# Biaxial strain in the (001) plane as a means of setting the strain normal to the plane of NbO2 (I4_1/amd)

The question addressed here is what biaxial strain in the (001) plane gives NbO2 (I4_1/amd) a strain normal to the plane of 1.0 %, allowing a deviation of 0.1 %. It is answered by calculations with r2SCAN in VASP. Only the following settings can be computed: -3, -1.5, +1.5 and +3 %.

At +1.5 %, the initial calculation yields -0.5 %. The result up to this point is too low. Given that a crystal that is stretched in a plane usually gets thinner across it, the setting -3 % is taken next, and it gives 1.0 %. The tolerance is satisfied with this run, which concludes the search after two runs.